In this part we want to find the share of In replaced by Mg at which the volume per atom of In3Sn (Cmmm) reaches 23.702 Å³, within 0.200 Å³. To answer this we ran calculations with PBE in VASP 6.6.1. Only the settings 0, 33.3, 66.7 and 100 % were possible for the runs.

The run at 100 % comes out at 23.217 Å³. The value from the first run, at the extreme setting, was too low. With only one direction left to go, we moved on to 33.3 %. This run gave 25.817 Å³. The target lies between the results at 33.3 % and 100 %, so we tried 66.7 %, which lies between them. It gives 23.826 Å³. This is close enough to 23.702 Å³, and we are done after three runs. Between the runs we made, exactly 23.702 Å³ should be reached near 73.5 %.